# Searching crystals of space group F-43m for a target elastic constant C11

Looking among 9 crystals of space group F-43m for an elastic constant C11 of 255.5 GPa within 8.0 GPa. Elastic constant C11 is calculated for one candidate at a time, with PET-MAD-S 1.6 in UPET. Volume per atom for each candidate, from earlier calculations:

| candidate | volume per atom (Å³) |
|---|---|
| Cu4AuSn | 14.2 |
| MgZrTlIr | 18.6 |
| LiInPtSn | 18.0 |
| MgAgAuSn | 19.2 |
| SrHfMoO6 | 13.9 |
| BaLaAg4 | 24.2 |
| Zn4SO7 | 11.5 |
| CsRbInAgI6 | 41.3 |
| TiAlIrW | 14.9 |

For crystals of space group F-43m, earlier results link a larger volume per atom mostly to a lower elastic constant C11, which guides the next choice. First candidate: SrHfMoO6, elastic constant C11 418.1 GPa. The result is too high, so BaLaAg4 follows, its volume per atom larger at 24.2 Å³. Result 62.7 GPa. The last two results, joined by a straight line, reach the target at a volume per atom of approximately 18.6 Å³. The next candidate is therefore MgZrTlIr (18.6 Å³), giving 134.9 GPa. The value lies below the target, and a candidate with a smaller volume per atom is taken: Cu4AuSn (14.2 Å³), which gives 155.5 GPa. The search ended without a match after four runs. From the results so far and the search rule, the wanted crystal should have a volume per atom between 13.9 Å³ and 14.2 Å³, but no untried candidate falls in that range. The closest result was that of Cu4AuSn, at 155.5 GPa.